Matching a desired mean nearest-neighbour distance within a set of crystals that contain carbon

We look for a crystal among 11 crystals that contain carbon whose mean nearest-neighbour distance is 2.003 Å, to within 0.030 Å. Each candidate is calculated in turn with PBEsol, using the unnamed plane-wave code.

The following table lists the candidates together with their known mean atomic mass.

```
candidate	mean atomic mass (u)
MnCoC2O6 (R-3)	23
Si5C3 (Pmm2)	22
Ta7NbC2N2 (Pm)	118
Si4GeC5 (I-4)	25
MgTi4InC2 (P-6m2)	44
CuAg2SeC3S2N3 (Cm)	42
HfTaCN (P4/mmm)	96
ZrC2 (P6/mmm)	38
Ta3Nb4VC8 (Cm)	66
TiNbCN (R3m)	42
Mg2Co3Ni3C2 (P-4m2)	43
```

Among crystals that contain carbon, a higher mean atomic mass has mostly gone together with a larger mean nearest-neighbour distance in earlier results. The search uses this as a guide.

1. For HfTaCN, the first crystal calculated, the result is 2.231 Å.
2. That is above the target, so we choose Ta3Nb4VC8, whose mean atomic mass of 66 u is lower. It gives 2.197 Å.
3. The result lies above the target. We therefore move to a lower mean atomic mass and calculate Mg2Co3Ni3C2 (43 u), which yields 2.024 Å.

This crystal therefore meets the requirement, which completes the search.